We search for the pressure that brings the density of MgO (rock salt) to 4.0 g/cm³ within 0.1 g/cm³, using r2SCAN in the unnamed plane-wave code. The setup permits calculations at 0, 5, 10 and 20 GPa and at no other settings.

Starting at 0 GPa, the result is 3.6 g/cm³. The current result is too low, and pressure raises the density. The search therefore tries 5 GPa next and obtains 3.7 g/cm³. A linear estimate from the last two results points to roughly 20.0 GPa, so the next run goes to 20 GPa, the closest available setting, and returns 4.0 g/cm³. The result lies within the tolerance, which ends the search after three runs.

The runs described above appear below in chronological order.

<table>
<tr><th>pressure (GPa)</th><th>density (g/cm³)</th></tr>
<tr><td>0</td><td>3.6</td></tr>
<tr><td>5</td><td>3.7</td></tr>
<tr><td>20</td><td>4.0</td></tr>
</table>